The thickness of a film with (001) faces at which the work function of Rh (fcc) reaches 5.223 eV, within 0.002 eV, is determined from calculations with PBEsol in VASP. Runs can be carried out at 3.8, 9.5, 15.2 and 20.9 Å and at no other settings.

A first run at 20.9 Å gives 5.200 eV. Since the value at the extreme setting used first was too low, the search was continued on the only remaining side, with 15.2 Å. A value of 5.223 eV was obtained. The result therefore agrees with the target of 5.223 eV within the tolerance, so no further runs were made. In total, two runs were required.